We calculate the Young's modulus of 10 crystals of space group I4/mmm one by one with PET-MAD-S 1.6+D3(BJ) in UPET until one reaches 51.1 GPa within 10.0 GPa. The following table shows the formation energy of each candidate, taken from earlier calculations.

```
candidate,formation energy (eV/atom)
Sc4AlN5,-2.0894
Cs4RbCa2As3,-0.7319
CsRb4Ca2As3,-0.7445
Cs2Pb2BrCl5,-1.7971
Ca4CBr4,-1.6425
Cs5Ca2As3,-0.7364
Sc4GaN5,-1.8782
YSc4N5,-2.2137
Ca4CI4,-1.2985
Cs2Pb2Br5Cl,-1.6787
```

Earlier results for crystals of space group I4/mmm show that those with a higher formation energy mostly have a lower Young's modulus. This guides the choice of candidates.

1. The first candidate is Cs5Ca2As3, and its Young's modulus comes out as 33.3 GPa.
2. To bring the result up, we take a crystal with a lower formation energy, namely CsRb4Ca2As3 at −0.7445 eV/atom. Its result is 35.6 GPa.
3. This is too low, so we turn to a crystal with a lower formation energy: Ca4CI4, with −1.2985 eV/atom, which gives 57.4 GPa.

The result matches the target within the tolerance, which identifies this crystal as the one sought.